For Ag3Sn (Pmmn), we are looking for the strain along [010] under uniaxial stress that gives a uniaxial stress of −1.3 GPa within 0.1 GPa. Each run is an HSE06 calculation in the unnamed code. Runs are only possible at -1.5, -0.75, +0.75 and +1.5 %.

Starting from −0.75 %, we get −0.7 GPa. So far the result is too high. Since more stretching needs more tensile stress, we moved to −1.5 % next, and that gave −1.4 GPa. This meets the target of −1.3 GPa within the tolerance, and the search is finished. An interpolation between the runs puts the setting for exactly −1.3 GPa at about −1.393 %.